The task is to find a strain along [100] under uniaxial stress for MnFeCo2 (P2/m). At that strain along [100] under uniaxial stress, the density should be 8.306 g/cm³, within 0.009 g/cm³. Calculations with MEAM in LAMMPS answer this. The settings at which a calculation may be performed are restricted to 0, +1, +2 and +3 %.

The search begins at +1 %. There the value is 8.291 g/cm³. So far the result was too low. It is known that stretching a crystal usually lowers its density. That pointed to 0 % as the next setting. The run gave 8.335 g/cm³. The search ends without a match. 0 % and +1 % are neighbouring settings. Their results bracket 8.306 g/cm³. Both miss the tolerance. +1 % comes closest, with 8.291 g/cm³. Linear interpolation puts the target at about +0.7 %.